### Tuning the uniaxial stress of Si3SnC4 (P-43m) by strain along [111] under uniaxial stress

We want to find the strain along [111] under uniaxial stress at which the uniaxial stress of Si3SnC4 (P-43m) reaches -4.54 GPa, within 0.40 GPa. To answer this, we run calculations with PET-MAD-S 1.6 in UPET. Only the settings -1, -0.5, +0.5 and +1 % are open to us for calculations.

At +0.5 %, our first run yields 2.20 GPa.

The current value is too high, and more stretching needs more tensile stress. The next setting is therefore -1 %. It returns -4.59 GPa.

The result falls within the tolerance, so no further run is needed.

An interpolation between the runs gives about -0.989 % as the setting for exactly -4.54 GPa.